# Finding a crystal with a chosen band gap among crystals that contain barium

Which of 9 crystals that contain barium has a band gap of 1.03 eV, within 0.10 eV? To find out, I calculated the band gap with PBE in GPAW for one candidate after another. Here are the candidates with their volume per atom, as found in earlier calculations:

| candidate | structure | volume per atom (Å³) |
|---|---|---|
| BaBPF10 | P-62m | 15.568 |
| BaGa2As2 | P2_1/c | 26.864 |
| BaS | CsCl type | 28.672 |
| Ba8Bi2AsP | Amm2 | 42.214 |
| Ba2YBiO6 | Fm-3m | 16.302 |
| Ba2ZrHfSe6 | P-3m1 | 28.998 |
| BaZr2TiPb2O9 | P3m1 | 14.167 |
| Ba2CuTe3 | P-6 | 49.326 |
| Ba3Cd2As4 | C2/m | 30.556 |

In my earlier results for crystals that contain barium, those with a larger volume per atom mostly have a smaller band gap. I used this to guide the choice, but only within crystals that contain barium.

I calculated BaZr2TiPb2O9 first. The result was 2.60 eV.

To bring the value down, I turned to a crystal with a larger volume per atom. That was BaGa2As2, at 26.864 Å³, which gave 1.10 eV.

The value is close enough to 1.03 eV, so this crystal is the one I wanted, found after two runs.